**Biaxial strain in the (0001) plane and the mean nearest-neighbour distance of Ni2Pt (P-3m1)**

Calculations with MEAM in LAMMPS show at which biaxial strain in the (0001) plane the mean nearest-neighbour distance of Ni2Pt (P-3m1) comes to 2.5302 Å, within 0.0020 Å. Only the settings -3, -2, -1 and 0 % are available for runs.

At -2 %, the first run yields 2.5334 Å. The value so far is too high. It is known that stretching a crystal usually moves its atoms apart. The next run therefore used -3 % and gave 2.5249 Å. The search stops here with no match. The results for -3 % and -2 % enclose the target of 2.5302 Å, but neither is close enough. Of the two, -2 % is closer, with 2.5334 Å. A linear estimate puts the target at about -2.4 %.